Which of the 10 crystals with the antifluorite structure reaches a maximum zone-centre phonon frequency without LO shift of 258.1 cm⁻¹, within 6.0 cm⁻¹? To answer this, SevenNet-0 calculations in SevenNet are run for one candidate at a time. Already known for all candidates, the mean atomic mass is listed below.

| candidate | mean atomic mass (u) |
|---|---|
| V2Ni | 54 |
| Pd2Si | 80 |
| Rb2Te | 100 |
| In2Cd | 114 |
| Mg2Sb | 57 |
| Rb2S | 68 |
| In2Pt | 142 |
| V2Co | 54 |
| Ta2Co | 140 |
| Hf2Co | 139 |

In earlier results for crystals with the antifluorite structure, the maximum zone-centre phonon frequency without LO shift is mostly lower where the mean atomic mass is higher. This is used to choose the next candidate.

The search opens with Rb2Te, which gives 58.7 cm⁻¹. Too low. Next comes V2Ni, whose mean atomic mass is lower, at 54 u, and its result is 256.7 cm⁻¹. Here the search stops, since this crystal meets the target within the tolerance.